A search among crystals that contain sulfur for a chosen band gap

PBE+D3(BJ) calculations in GPAW, done one candidate at a time, are used to find which of 10 crystals that contain sulfur has a band gap within 0.060 eV of 0.614 eV. The crystal structures used here had been relaxed beforehand with PBEsol.

We already have the mean atomic mass for each crystal, as follows.

```json
[
  {"candidate": "ZnCdHgS3", "structure": "P3m1", "mean atomic mass (u)": 79.09},
  {"candidate": "Mg2Zn3CdS6", "structure": "P3m1", "mean atomic mass (u)": 45.79},
  {"candidate": "CdHgSeS", "structure": "P3m1", "mean atomic mass (u)": 106.01},
  {"candidate": "Ag3PS4", "structure": "Pmn2_1", "mean atomic mass (u)": 60.35},
  {"candidate": "MgZn3S4", "structure": "Pmn2_1", "mean atomic mass (u)": 43.59},
  {"candidate": "Mg6Cd2Se3S5", "structure": "P3m1", "mean atomic mass (u)": 47.99},
  {"candidate": "Zn3Cd3SeS5", "structure": "Cm", "mean atomic mass (u)": 64.39},
  {"candidate": "Mg6SO5", "structure": "P2/m", "mean atomic mass (u)": 21.49},
  {"candidate": "AlGaCu2S4", "structure": "I-4", "mean atomic mass (u)": 44.00},
  {"candidate": "ZnCdSeS", "structure": "R3m", "mean atomic mass (u)": 72.21}
]
```

Earlier results for crystals that contain sulfur show that those with a higher mean atomic mass mostly have a smaller band gap, and we use this to guide the choice. First, AlGaCu2S4 is calculated, with a result of 1.265 eV. Since the result is above the target, the next candidate should have a higher mean atomic mass. We choose Ag3PS4 (60.35 u), which gives 1.087 eV. We next take CdHgSeS, whose mean atomic mass of 106.01 u is closest to the linear estimate of 103.80 u from the last two results. It gives 0.000 eV. From a straight line through the two most recent results, the target corresponds to a mean atomic mass of about 80.22 u. The closest remaining crystal is ZnCdHgS3 (79.09 u), with a result of 0.626 eV. This matches the target of 0.614 eV within the tolerance, so this crystal is the one we were looking for, found after four runs.